We search 10 crystals of space group Pm for a transverse speed of sound of 2.245 km/s, within 0.060 km/s. Each candidate is calculated in turn with SevenNet-l3i5 in SevenNet.

The volume per atom of each candidate is known from earlier calculations. The values are listed below.

| candidate | volume per atom (Å³) |
|---|---|
| Hf2NiPt5Si8 | 15.8 |
| Al4CoNiPt2 | 13.5 |
| CoPd2PtSi4 | 14.3 |
| Zr2CoCu | 17.1 |
| SiGeSn2O8 | 10.7 |
| CoPdPt2Si4 | 14.4 |
| Co3NiCu4 | 11.3 |
| GaInAsN | 19.2 |
| CoNiPt2Ge4 | 15.1 |
| Hf2TiMoSi4 | 15.8 |

Earlier results for crystals of space group Pm show that those with a larger volume per atom mostly have a lower transverse speed of sound. This guides the choice of candidate. We start with SiGeSn2O8. The calculated transverse speed of sound is 4.238 km/s. Too high. The next candidate should have a larger volume per atom. Zr2CoCu, at 17.1 Å³, gives 1.463 km/s. The last two results define a straight line. It meets the target at a volume per atom of about 15.3 Å³. CoNiPt2Ge4, at 15.1 Å³, is nearest among those left. It yields 1.781 km/s. The last two results suggest, on a straight line, a volume per atom of about 12.2 Å³. So Co3NiCu4 comes next, with 11.3 Å³. It gives 2.751 km/s. By a straight line through the last two results, the target needs a volume per atom of about 13.3 Å³. We pick Al4CoNiPt2, whose volume per atom of 13.5 Å³ is closest. It gives 2.291 km/s. This crystal meets the target of 2.245 km/s. No more candidates need testing.